Among 9 crystals of space group I-4m2 that contain oxygen, we looked for one with a minimum direct gap of 7.45 eV, allowing 0.20 eV, and evaluated the candidates one by one with GLLB-SC in GPAW. Before the calculations, the structures were relaxed with a different method, PBE. For each candidate the mean atomic mass was known beforehand, as the table shows.

```
candidate   mean atomic mass (u)
HfGeO4                        53
ZrSiO4                        31
Li2TiPbO4                     42
VAlO4                         24
HfTiO4                        48
ZrHfO4                        56
ZrHfTiSiO8                    39
ZrTiO4                        34
HfSiO4                        45
```

The choice is guided by earlier results for crystals of space group I-4m2 that contain oxygen, in which a higher mean atomic mass mostly came with a larger minimum direct gap.

1. We started with HfTiO4, which gives 4.55 eV.
2. This is too low, so we turned to a crystal with a higher mean atomic mass: ZrHfO4, whose mean atomic mass is 56 u, gives 7.41 eV.

This is within the tolerance, so the crystal sought has been found after two runs.